The ionisation energy of Ge (diamond) is to be brought to 5.4 eV, within 0.1 eV, by choosing the thickness of a hydrogen-capped film with (001) faces. Calculations use PBE+D3(BJ) in VASP. The structures were not relaxed with the method used here but with PBEsol. Only the settings 4.3, 10, 15.6 and 21.3 Å are available for calculation.

Starting at 10 Å, the result is 4.7 eV.

This is below the target. Since one run gives no direction, a second is made at 21.3 Å. The result is 4.4 eV.

The last step was in the wrong direction. Going the other way, the run at 4.3 Å gives 5.4 eV.

This result matches the target of 5.4 eV within the tolerance. The search ends here, after three runs.